## Selecting from crystals with the spinel structure by minimum direct gap

We now ask which of 12 crystals with the spinel structure has a minimum direct gap of 3.12 eV, within 0.09 eV, calculating the minimum direct gap for one candidate at a time with PBE in VASP 6.6.1. All crystal structures had first been relaxed with PBEsol, and the calculations were then carried out on those structures.

To steer the search we use the mean atomic mass, which is already known for every candidate, as shown in the table below.

```
candidate	mean atomic mass (u)
In2CdO4	58.01
Ga2CdS4	54.30
Al2CdS4	42.09
Sc2ZnO4	31.33
Lu2ZnS4	77.65
ZnIn2O4	51.29
ZnIn2S4	60.47
ZnGa2O4	38.40
Mg2SiO4	20.10
ZnIn2Se4	87.27
Lu2MgS4	71.78
In2CdS4	67.18
```

Within crystals with the spinel structure, earlier results show that a smaller minimum direct gap is mostly found together with a higher mean atomic mass, and we let this guide the choice.

1. The first candidate is Lu2ZnS4, and the calculation gives a minimum direct gap of 0.72 eV.
2. To raise the result, a candidate with a lower mean atomic mass is selected: ZnGa2O4 (38.40 u), giving 2.76 eV.
3. By a linear estimate from the last two results, the target should lie at a mean atomic mass of about 31.47 u. The candidate left that comes nearest is Sc2ZnO4, with 31.33 u, and its result is 3.07 eV.

That falls within the tolerance, so the search ends here with this crystal after three runs.